The aim here is to find the pressure at which BN (wurtzite) has a bulk modulus of 407.3 GPa, within 2.0 GPa, using PBEsol calculations in Quantum ESPRESSO. Runs are possible at 0, 2.5, 5, 7.5 and 10 GPa and at no other setting.

We start at 0 GPa, which gives 385.4 GPa. With the first run at the limit of the range giving too low a value, the remaining settings all lie on one side of it. Of these, 5 GPa is taken next. The result is 403.6 GPa. The change was in the right direction but too small, so we go further, to 7.5 GPa, which yields 412.7 GPa. No setting meets the tolerance. The target of 407.3 GPa lies between the results for the neighbouring settings 5 GPa and 7.5 GPa, but neither is close enough. The nearer is 5 GPa, at 403.6 GPa. A straight line between the two results reaches the target at about 6.0 GPa.